## Finding the biaxial strain in the (010) plane at which AlGa2InO6 (Cm) reaches a target minimum direct gap

Using VASP with PBEsol, we search for the biaxial strain in the (010) plane that gives AlGa2InO6 (Cm) a minimum direct gap of 2.055 eV, accepting any result within 0.010 eV of this value. Within the present set of calculations, the setting can take only the values -1.5, -0.75, 0, +0.75 and +1.5 %, and values in between are not accessible.

A first calculation at 0 % gives a value of 1.945 eV. The first value is below the target, and to learn which direction to take, we perform a second run at +1.5 %, where the result is 1.800 eV. The last step went the wrong way, so the next run is made on the other side, at -1.5 %, and gives 2.054 eV. Since this falls inside the tolerance, the search ends, after three runs in total.